The biaxial strain in the (100) plane required for a set volume per atom in Y2Sc3N5 (C2/m)

Exercise: at which biaxial strain in the (100) plane does the volume per atom of Y2Sc3N5 (C2/m) reach 13.169 Å³, within 0.030 Å³? We answer this with r2SCAN calculations in VASP 6.6.1. Consider only 0, +1, +2 and +3 %, since runs at any other setting are not possible here.

At 0 %, the calculation yields 12.789 Å³. With the value too low, the next setting is chosen on the side indicated by the fact that stretching a crystal usually gives it more volume. This is +1 %, and the result is 12.988 Å³.

The line through the two most recent results meets the target at roughly +1.9 %. Rounded to an available setting, this is +2 %, giving 13.189 Å³. Since this agrees with the target 13.169 Å³ within the tolerance, the search stops here.